Which biaxial strain in its plane gives the wanted film height for LaLuGeI2 (single layer)

I want the biaxial strain in its plane at which the film height of LaLuGeI2 (single layer) reaches 7.32 Å, within 0.01 Å. I calculate it with PET-MAD-S 1.6+D3(BJ) in UPET. Only -1.2, 0, +1.2 and +2.4 % can be computed, so I stay with those.

I begin with 0 % and get 7.27 Å. The result is too low. With only one point I do not know which way to move, so I run +1.2 %: 7.20 Å. Drawing a straight line through the last two results, I expect the target at about -0.9 %. At -1.2 %, the nearest setting, the result is 7.34 Å. There is no setting to report. The target sits between the results for the adjacent settings -1.2 % and 0 %, and neither is close enough. Of the two, -1.2 % is closer (7.34 Å). On a straight line between them, 7.32 Å corresponds to about -0.9 %.